The question is which pressure gives Mg2C3 (Pnnm) a band gap of 2.724 eV, within 0.010 eV. Runs at several settings with mTASK in VASP 6.6.1 answer it. All geometries had been relaxed with HSE06 prior to the calculations reported here. For reference, the available settings are 0, 3, 6 and 12 GPa, and no others.

Starting at 0 GPa, the calculation gives 2.770 eV.

A value above the target at the outermost setting leaves settings on one side only. The next, 3 GPa, yields 2.721 eV. The result meets the target within the tolerance, which ends the search after two runs.